Finding a wanted density of states near the Fermi level among crystals that contain rhodium

Find one of 12 crystals that contain rhodium whose density of states near the Fermi level is 0.421 states/eV per atom, within 0.040 states/eV per atom. You compute the candidates one after another using WC in FLEUR. The structures come from an earlier relaxation with PBEsol, not with the method used here.

The table below lists the mean atomic mass of every candidate, which is already known.

| candidate | mean atomic mass (u) |
|---|---|
| MnGaNiRh (Pmmm) | 72 |
| Sc3RhC4 (Immm) | 36 |
| NiRh2Sn (Heusler) | 96 |
| BaRh2 (cubic Laves) | 114 |
| Al3Rh (P4/mmm) | 46 |
| NbRh3 (Cu3Au type) | 100 |
| Co2RhIr (Cm) | 103 |
| Al3NiPtRh (P3m1) | 73 |
| AlNiRhRu (F-43m) | 72 |
| Rh3Mo2 (P-3m1) | 100 |
| CuAg2Rh (P4/mmm) | 96 |
| CaRh2P2 (I4/mmm) | 62 |

Past results for crystals that contain rhodium guide the search. In these crystals a higher mean atomic mass mostly means a higher density of states near the Fermi level. Sc3RhC4 comes first, with a density of states near the Fermi level of 0.347 states/eV per atom. The result lies below the target. You move to a higher mean atomic mass and pick CaRh2P2 (62 u), which yields 0.568 states/eV per atom. The last two points suggest, on a straight line, a mean atomic mass of roughly 45 u. Among the remaining crystals Al3Rh is closest, at 46 u. Its result is 0.400 states/eV per atom. That matches the target of 0.421 states/eV per atom, and the search ends after three runs.